The target is a Debye temperature of 246.2 K ± 10.0 K. Among 11 crystals of three elements, candidates are calculated one by one using PET-OMat-S (UPET).

For each candidate, the volume per atom is available from earlier calculations and is given in the table below.

| candidate | structure | volume per atom (Å³) |
|---|---|---|
| Ti2AuPt | P4/mmm | 16.223 |
| CrFeN2 | P-4m2 | 9.920 |
| YRh3B | Pm-3m | 14.789 |
| TaIrSn | half-Heusler | 20.140 |
| RuWO5 | Pmma | 11.822 |
| Co2NiTe4 | spinel | 21.209 |
| ZrVN2 | P4/mmm | 10.750 |
| CoRuSi2 | P2_1 | 12.132 |
| ScHfCo2 | P4/mmm | 15.534 |
| MnCoSb4 | P2/m | 20.690 |
| TiNbSi4 | Amm2 | 14.723 |

For crystals of three elements, a lower Debye temperature is mostly found together with a larger volume per atom, according to earlier results. Candidates are chosen accordingly. The first candidate, Ti2AuPt, gives a Debye temperature of 298.2 K. The next candidate, TaIrSn, has a larger volume per atom of 20.140 Å³, chosen because the last result was too high. Its result is 276.7 K. This is above the target, so the next candidate has a larger volume per atom: Co2NiTe4, with a volume per atom of 21.209 Å³. It gives 242.8 K. As this result lies within tolerance of the target value, this crystal is the one sought.